Which of 10 crystals of three elements has an effective hole mass of 0.63 mₑ, within 0.03 mₑ? Effective hole mass is calculated for one candidate at a time with PBE+D3(BJ) in GPAW. Earlier calculations give the following minimum direct gap for each candidate.

```
candidate  structure  minimum direct gap (eV)
Ge2CO2         I-4m2                     1.39
CdSnO2            Cm                     0.88
TiPb9O11          P4                     1.94
In8Se7S         P3m1                     0.32
Zn2CdTe3      P6_3mc                     0.92
Al3SbAs2        P3m1                     0.78
MoSeS             Pm                     1.33
BiSCl           Pnma                     1.86
Ga4Te3S         P3m1                     0.49
ZnCdTe2         P3m1                     0.79
```

Trend used for selection, valid for crystals of three elements: a larger minimum direct gap usually goes with a larger effective hole mass, according to earlier results.

The first candidate is Al3SbAs2. Its effective hole mass is 0.24 mₑ. Too low. Next candidate with a larger minimum direct gap: Ge2CO2 (1.39 eV), result 0.64 mₑ. Search complete: this crystal meets 0.63 mₑ.